**Search for a wanted band gap among crystals of space group Pmn2_1**

Among 11 crystals of space group Pmn2_1, the task is to find one with a band gap of 1.240 eV, within 0.100 eV. The band gap is calculated with HSE06@PBE in GPAW 26.7.0, one candidate at a time. The crystal structures had been relaxed with PBEsol before these calculations were run.

The table below lists the mean atomic mass of each candidate, which is already known.

<table>
<tr><th>candidate</th><th>mean atomic mass (u)</th></tr>
<tr><td>Ag3PS4</td><td>60</td></tr>
<tr><td>AgSbF4</td><td>51</td></tr>
<tr><td>GaInSe2</td><td>86</td></tr>
<tr><td>InHO2</td><td>37</td></tr>
<tr><td>Ba2CdHgSe4</td><td>113</td></tr>
<tr><td>GaHO2</td><td>26</td></tr>
<tr><td>ZnBeO2</td><td>27</td></tr>
<tr><td>Ga3InN4</td><td>48</td></tr>
<tr><td>ZrWO5</td><td>51</td></tr>
<tr><td>AlHO2</td><td>15</td></tr>
<tr><td>Al2AsP</td><td>40</td></tr>
</table>

In earlier results for crystals of space group Pmn2_1, the mean atomic mass and the band gap mostly move in opposite directions, so that a higher mean atomic mass tends to mean a smaller band gap. The candidates are picked with this in mind.

We start with Ga3InN4, which gives 2.183 eV. The result is above the target. We therefore move to a crystal with a higher mean atomic mass, namely Ag3PS4 (60 u), which gives 2.244 eV. For Ag3PS4, the value moved away from the target rather than toward it. The mean atomic mass is therefore not all that counts, and the search goes on. Since the value is too high, the next choice is GaInSe2, with a higher mean atomic mass of 86 u. The result is 1.245 eV. With this result, the search for a crystal near 1.240 eV is complete.